## Finding the biaxial strain in the (10-10) plane that gives In2SbAs (R3m) a chosen density

For In2SbAs (R3m), the density depends on the biaxial strain in the (10-10) plane. The search seeks a density of 5.740 g/cm³, within 0.010 g/cm³. The calculations use VASP with PBEsol. Runs can be made at -1.5, -0.75, 0, +0.75 and +1.5 % only.

At -0.75 %, the first result is 5.684 g/cm³.

So far the value was too low. The search moved to -1.5 % because stretching a crystal usually lowers its density. This run gave 5.735 g/cm³. The result lies within the tolerance. No further runs were needed.